From 9 crystals that contain magnesium, a crystal is to be identified whose band gap is 3.104 eV, within 0.060 eV. The band gap is obtained one candidate at a time from mBJ calculations in VASP. Prior to the calculations, each crystal structure had been relaxed with PBE. For each candidate, the already known mean atomic mass is listed below.

```
candidate          structure  mean atomic mass (u)
Mg5Te3Se2                R3m                    66
RbMgF3      cubic perovskite                    33
Mg2SeS                 P-4m2                    40
MgZn3O4               Pmn2_1                    36
Y2Mg3As4               P-43m                    61
K2MgPbO4               F-43m                    47
Mg2ZnCdS4              I-42m                    44
MgZn5O6                 P3m1                    37
Mg2Zn4Se5S              P3m1                    61
```

The choice is guided by earlier results for crystals that contain magnesium: where the mean atomic mass is higher, the band gap mostly takes a smaller value.

The first candidate is Mg2ZnCdS4, whose band gap comes out as 3.745 eV. Since the value is too high, a candidate with a higher mean atomic mass is chosen, namely Y2Mg3As4 (61 u). The calculation gives 1.844 eV. A straight line through the last two results puts the target at a mean atomic mass of about 50 u. Of the crystals left, K2MgPbO4 comes nearest, with 47 u. It gives 3.141 eV. As this agrees with the target value of 3.104 eV within the tolerance, this crystal is the one sought.